Using PBEsol in VASP 6.6.1, we calculate the ionisation energy of 9 films that contain sodium one by one until one reaches 4.05 eV within 0.10 eV.

From earlier calculations, the band gap of each candidate is known:

| candidate | crystal structure | film | band gap (eV) |
|---|---|---|---|
| Na3P(0001) | P6_3/mmc | 13.2 Å | 0.48 |
| NaLuS2(11-20) | R-3m | 7.7 Å | 2.50 |
| Na2PdC2(11-20) | P-3m1 | 4.5 Å | 1.23 |
| Na2PbO2(010) | P2_12_12_1 | 10.1 Å | 2.16 |
| Na2Mg2SbAs(110) | Pmma | 9.0 Å | 0.89 |
| NaLiCl2(110) | – | 7 Å, Na at the surface | 4.56 |
| Na3Li2Cl5(001) | – | 14 Å, Li at the surface | 4.86 |
| Na3Sb(0001) | P6_3/mmc | 4.7 Å | 0.60 |
| Na2CdSnTe4(100) | I-42m | 8.2 Å | 1.08 |

The choice follows a trend in earlier results for films that contain sodium: a larger band gap usually comes with a higher ionisation energy. We begin with Na3Sb(0001), which gives 2.77 eV. The value falls short, so we move to NaLuS2(11-20), with a larger band gap of 2.50 eV. It returns 5.12 eV. From a linear estimate, the target lies at a band gap of about 1.63 eV. Among the candidates left, Na2PdC2(11-20) is closest with 1.23 eV, giving 3.17 eV. A linear estimate from the last two results suggests a band gap of about 1.80 eV. Among those left, Na2PbO2(010) is nearest, at 2.16 eV. Its result is 3.99 eV. This crystal meets 4.05 eV, and the search concludes.